### The volume per atom of Ta2O5 (Pbam) as a function of the strain along [100] under uniaxial stress

The target is a volume per atom of 17.310 Å³ for Ta2O5 (Pbam), with a tolerance of 0.020 Å³. The setting to be varied is the strain along [100] under uniaxial stress. All runs use PBEsol in VASP. Only the settings -2, -1, 0, +1 and +2 % can be computed. Values between them are not available.

We begin at 0 %. The result is 17.412 Å³.

The current value is too high. We recall that stretching a crystal usually gives it more volume. This points to -1 % as the next setting, and the calculation gives 17.310 Å³.

The target of 17.310 Å³ is thus met. The search required two runs.